The task was to find the biaxial strain in the (001) plane that brought the density of NbIr2RuO8 (Cmm2) to 8.911 g/cm³, within 0.009 g/cm³. Calculations were done with PBEsol in VASP 6.6.1. Runs were possible only at -1, -0.5, 0, +0.5 and +1 %.

A first run at 0 % gave 8.998 g/cm³. The result so far was too high. It is known that stretching a crystal usually lowers its density, so +1 % was chosen next and gave 8.911 g/cm³. This met the target of 8.911 g/cm³ within the tolerance after two runs in total.